Using PBEsol in the unnamed plane-wave code, we look for the strain along [001] under uniaxial stress that brings the static permittivity of Nb2O5 (C2/m) to 28.9, within 0.1. The answer has to come from a fixed set of settings, because runs are possible only at 0, +1, +2 and +3 %.

Our first setting is 0 %. It gives 30.0. Our first choice is the setting at one end of the range, and the result is too high. Only one side is left to search. We continue with +1 %, which gives 29.5. The last two runs, joined by a straight line, put the target at about +2.2 %. We take +2 % as the nearest setting and find 29.0. We are now within the tolerance, so no further run is needed. The search takes three runs in total.